Using PBEsol in VASP, I vary the biaxial strain in the (001) plane until the minimum direct gap of Si2GeSnO8 (Imm2) is 2.68 eV to within 0.02 eV. I can only run the calculations at -2, -1, 0, +1 and +2 %.

The first run, at 0 %, gives 2.57 eV.
That falls short of the target. I needed a second point to see the direction and took −1 %: 2.67 eV.
This is within tolerance, so the search ends after two runs.